Sought here is the biaxial strain in the (0001) plane at which CdTe (P3_121) attains a strain normal to the plane of -1.597 %, within 0.200 %, as calculated with PBE in GPAW 26.7.0. At present, runs can be set up at -1.5, -0.75, +0.75 and +1.5 % only.

Starting at +0.75 %, the calculation yields -0.791 %. Because a crystal that is stretched in a plane usually gets thinner across it, a value that is too high calls for a move toward +1.5 %. The run there gives -1.566 %. Since the result falls within the tolerance of the target, the search ends.